Strain along [0001] under uniaxial stress as a means of setting the band gap of ScInN2 (R-3m)

We determine the strain along [0001] under uniaxial stress at which the band gap of ScInN2 (R-3m) reaches 2.80 eV to within 0.02 eV, using G0W0@PBE calculations in VASP. The crystal structures had previously been relaxed with PBE. Runs are available exclusively at -1.5, 0, +1.5 and +3 %, and no intermediate settings were examined.

Starting at 0 %, we obtain 2.66 eV.

With the result too low and only one point available, the trend cannot be inferred, so we also calculate at -1.5 %, obtaining 2.79 eV.

The result agrees with 2.80 eV to within the tolerance, so the search ends here, after two runs in total.